Target: an ionisation energy of 4.95 eV within 0.04 eV, among 12 films that contain aluminium. Each candidate is calculated in turn with PBEsol in Quantum ESPRESSO 7.5.

The band gap of each candidate is known from earlier calculations:

| candidate | crystal structure | film | band gap (eV) |
|---|---|---|---|
| SrAl2Si2(11-20) | P-3m1 | 8.4 Å | 0.4 |
| Al5SbAs2P2(010) | Imm2 | 8.1 Å | 0.6 |
| AlN(11-20) | wurtzite | 4.7 Å | 2.1 |
| AlGaIn3As5(11-20) | R3m | 6.3 Å | 0.4 |
| Al2In3P5(100) | I-4m2 | 4.0 Å | 1.6 |
| AlGa2Sb3(010) | Imm2 | 19.5 Å | 0.5 |
| AlGaAsN(11-20) | R3m | 5.3 Å | 0.5 |
| AlGa4As4P(100) | I-4m2 | 8.0 Å | 1.0 |
| AlInTeC(11-20) | R3m | 7.7 Å | 1.0 |
| Al2GaInP4(010) | Cm | 7.9 Å | 1.3 |
| Al3Ga2As3P2(010) | Cm | 4.0 Å | 1.8 |
| AlIn2P3(100) | Imm2 | 8.1 Å | 1.3 |

In earlier results for films that contain aluminium, the ionisation energy is mostly higher where the band gap is larger. Candidates are chosen accordingly. Starting with SrAl2Si2(11-20) gives 3.67 eV. This is too low, so a crystal with a larger band gap comes next: Al3Ga2As3P2(010), with 1.8 eV. It gives 5.63 eV. This is too high, so a crystal with a smaller band gap comes next: AlGa4As4P(100), with 1.0 eV. It gives 5.10 eV. Too high. Next is Al5SbAs2P2(010), whose band gap is smaller at 0.6 eV, giving 4.94 eV. The value falls inside the tolerance, so the search stops with this crystal.